Search among crystals with the fluorite structure that contain oxygen for a wanted density

The task was to find which of 10 crystals with the fluorite structure that contain oxygen had a density of 6.824 g/cm³, within 0.300 g/cm³. The density was calculated with r2SCAN in VASP 6.6.1 for one candidate at a time.

The following table lists the mean atomic mass, already known for each candidate.

```
candidate  mean atomic mass (u)
BiO2                         80
HfO2                         70
SiO2                         20
RuO2                         44
SbO2                         51
GeO2                         35
IrO2                         75
SnO2                         50
NbO2                         42
CaO2                         24
```

Among crystals with the fluorite structure that contain oxygen, earlier results indicated that the density was mostly higher where the mean atomic mass was higher. The search was guided by this.

1. We started with GeO2, which gave 6.485 g/cm³.
2. That was too low, so a crystal with a higher mean atomic mass came next: NbO2, whose mean atomic mass was 42 u. It gave 6.752 g/cm³.

This was the crystal we had been looking for, and the search ended there.